### Reaching a wanted strain normal to the plane in Zr3Ti4NbSi8 (Pmm2): a scan of the biaxial strain in the (001) plane

Using MACE-MPA-0 in MACE, we search for the biaxial strain in the (001) plane that gives Zr3Ti4NbSi8 (Pmm2) a strain normal to the plane of −1.462 %, within 0.200 %. The choice is limited to -1.6, -0.8, +0.8 and +1.6 %, because runs were possible only at these settings.

Starting at +0.8 % gives a value of −0.933 %. Up to this point the value was too high. It is known that a crystal that is stretched in a plane usually gets thinner across it, so the search moved to +1.6 % and obtained −1.965 %. Both +0.8 % and +1.6 % miss the target of −1.462 %, one from above and one from below, and no setting lies between them. The closer one is +1.6 %, which gave −1.965 %. Drawing a straight line between the two results gives about +1.21 % for the target.